This part of the data set asks at which share of O replaced by N the lattice parameter c of InAuO2 (R-3m) reaches 18.4939 Å, within 0.0008 Å. The answer comes from calculations with PET-OMAD-S in UPET 0.3.1. The data set contains runs for 0, 7.14, 12.5 and 25 %, and for no other settings.

The first run, at 0 %, gives 18.4923 Å.

The search started at one end of the available settings. That first value is too low, so the remaining candidates all lie on one side, and 7.14 % comes next. Its result is 18.4944 Å.

This is within the tolerance, and the search ends after two runs.